The question is which of 13 films that contain magnesium has a surface energy of 1.025 J/m², within 0.050 J/m². It is answered by calculating the surface energy of the candidates one by one, with SevenNet-l3i5 in SevenNet 0.13.0. Earlier calculations have provided the mean nearest-neighbour distance of all candidates. They are collected in the following table.

\begin{tabular}{lrrr}
\hline
candidate & crystal structure & film & mean nearest-neighbour distance (Å) \\
\hline
Mg3ZnO4(010) & C2/m & 4.5 Å & 2.0464 \\
MgHf2O5(001) & Cmcm & 10.4 Å & 1.9691 \\
Mg3Te2S(11-20) & P3m1 & 10.9 Å & 2.5965 \\
MgTiO3(0001) & R-3 & 4.6 Å & 1.9213 \\
MgBeSe2(11-20) & P3m1 & 5.8 Å & 2.2832 \\
MgB2(10-11) & P6/mmm & 12.7 Å & 1.9477 \\
Li4Mg2GaAu(11-20) & R3m & 9.2 Å & 2.7207 \\
MgZnCd2S2O2(110) & Amm2 & 7.0 Å & 2.0735 \\
Mg2TeS(010) & Cm & 8.7 Å & 2.5073 \\
MgZn2Se3(11-20) & P3m1 & 4.1 Å & 2.4164 \\
MgHgTeSe(11-20) & R3m & 6.7 Å & 2.6572 \\
Mg2Sn(111) & antifluorite & 11.7 Å & 2.9049 \\
MgTi2O5(001) & Cmcm & 10.1 Å & 1.8549 \\
\hline
\end{tabular}

Earlier results for films that contain magnesium show that those with a larger mean nearest-neighbour distance mostly have a lower surface energy. This is used to guide the choice of the next candidate.

To begin with, the surface energy of Mg2TeS(010) is calculated. It is 0.320 J/m².

The value is too low. The next candidate is therefore MgZnCd2S2O2(110), whose mean nearest-neighbour distance of 2.0735 Å is smaller, and 0.626 J/m² is found for it.

This result is too low, so a crystal with a smaller mean nearest-neighbour distance is chosen next: MgTi2O5(001), whose mean nearest-neighbour distance is 1.8549 Å. It gives 1.040 J/m².

The crystal that was sought has thus been found.